### Adjustment of pressure to reach a specified mean nearest-neighbour distance for KF (rock salt)

A target mean nearest-neighbour distance of 2.585 Å for KF (rock salt), within 0.009 Å, is approached by varying the pressure, with each run computed using MS2 in GPAW 26.7.0. Calculations were restricted to 0, 4, 8 and 12 GPa.

An initial run at 0 GPa yields 2.659 Å. Because pressure usually brings the atoms closer together and the current value was too high, 8 GPa was chosen for the next run, giving 2.525 Å. From a straight line through the two most recent results, the target is expected at about 4.4 GPa. At 4 GPa, the nearest available setting, 2.580 Å is obtained. The target of 2.585 Å is thus met within the tolerance, and no further runs were required.